We seek the strain along [100] under uniaxial stress for which the calculated volume per atom of Na2IrO3 (C2/m) equals 11.806 Å³ within 0.005 Å³. All runs use SevenNet-l3i5 in SevenNet 0.13.0. Only the settings 0, +0.75, +1.5 and +2.25 % can be computed.

Starting at +1.5 %, the calculation gives 11.841 Å³.

Result so far: too high. Physical basis for the next step: stretching a crystal usually gives it more volume. Next setting: 0 %, giving 11.772 Å³.

A linear estimate gives about +0.74 %. The next run uses the nearest available setting, +0.75 %, and yields 11.807 Å³.

The answer is therefore +0.75 %, which gives 11.807 Å³. The search required three runs.